The pressure is sought at which the density of In2Ag (R3m) reaches 7.93 g/cm³, within 0.02 g/cm³. This is answered by calculations with PBE in VASP 6.6.1. Available settings: 0, 0.5, 1, 1.5 and 2 GPa. No other settings can be run.

The search is started at 0 GPa. The result is 7.85 g/cm³. The present value is too low. The side to search is set by a known relation: pressure raises the density. Accordingly 0.5 GPa is used. It yields 7.94 g/cm³. The result is close enough to 7.93 g/cm³, and the search is complete. If the runs are interpolated, 7.93 g/cm³ is reached at about 0.444 GPa.